At which biaxial strain in the (001) plane does the volume per atom of IrO2 (rutile) reach 10.511 Å³, within 0.020 Å³? Calculations with PBEsol in VASP 6.6.1 can answer this. Runs were possible at a fixed set of settings only. These were -1.5, -0.75, 0, +0.75 and +1.5 %.

We start at 0 %. The result is 10.608 Å³. The search tries -1.5 % next and gets 10.393 Å³. The reason for this choice is simple. The value was too high, and stretching a crystal usually gives it more volume.

Fitting a straight line to the last two runs gives about -0.68 %. So the next run is at -0.75 %. It gives 10.501 Å³. This is close enough to the target of 10.511 Å³. The search stops after three runs.

Here are all the runs from this search, in the order they were carried out.

```
strain (%)  volume per atom (Å³)
0                         10.608
-1.5                      10.393
-0.75                     10.501
```